Searching films that contain magnesium for a target band gap

Which of 10 films that contain magnesium has a band gap of 1.654 eV, within 0.100 eV? Band gap is calculated one candidate at a time with r2SCAN in VASP. From earlier calculations, the candidates have the following mean nearest-neighbour distances.

| candidate | crystal structure | film | mean nearest-neighbour distance (Å) |
|---|---|---|---|
| MgAl2AgAu2(10-10) | P-3m1 | 11.6 Å | 2.639 |
| Mg2Sc(10-10) | P6_3/mmc | 5.5 Å | 3.114 |
| Mg3Se2S(11-20) | P3m1 | 4.1 Å | 2.418 |
| MgCdAsCl(11-20) | P3m1 | 4.4 Å | 2.464 |
| MgGaIn2(110) | I-4m2 | 6.6 Å | 2.981 |
| MgGaNi2(110) | Heusler | 6.2 Å | 2.458 |
| MgGaAu2(10-10) | P6_3/mmc | 3.8 Å | 2.673 |
| KMgBi(100) | P4/nmm | 9.7 Å | 3.114 |
| Mg3HgSe2S2(11-20) | P3m1 | 6.2 Å | 2.454 |
| MgZn2CdS4(010) | Cm | 7.8 Å | 2.325 |

For films that contain magnesium, earlier results link a larger mean nearest-neighbour distance mostly to a smaller band gap, which guides the next choice.

Start with KMgBi(100). Its band gap is 0.897 eV. That is too low, so the next candidate has a smaller mean nearest-neighbour distance: MgGaIn2(110), with 2.981 Å. It gives 0.000 eV. MgGaIn2(110) moved away from the target, against the rule of thumb, so mean nearest-neighbour distance is not all that counts. The search continues. With the result too low, MgAl2AgAu2(10-10) is calculated next, as its mean nearest-neighbour distance of 2.639 Å is smaller. The value obtained is 0.000 eV. The value lies below the target, and a candidate with a smaller mean nearest-neighbour distance is taken: MgZn2CdS4(010) (2.325 Å), which gives 3.034 eV. By a straight line through the last two points, the target lies near 2.468 Å in mean nearest-neighbour distance. MgCdAsCl(11-20) (2.464 Å) is nearest and gives 1.687 eV. This crystal meets the target of 1.654 eV within tolerance. Search ends.